Worked example: tuning the minimum direct gap of Si3Ge (R3m) through the biaxial strain in the (0001) plane

Suppose we need Si3Ge (R3m) with a minimum direct gap of 0.695 eV, within 0.050 eV. Which biaxial strain in the (0001) plane achieves this? Calculations with PBE in GPAW will tell. Calculations are available only at the following settings: -3, -1.5, 0, +1.5 and +3 %.

A first calculation at -3 % returns 1.337 eV.

Here the first result is too high, and it came from an extreme setting. That leaves settings on one side only. Taking -1.5 % next, we obtain 1.230 eV.

Continuing in the same direction to +1.5 % gives 0.714 eV.

With this result inside the tolerance, the search ends after three runs.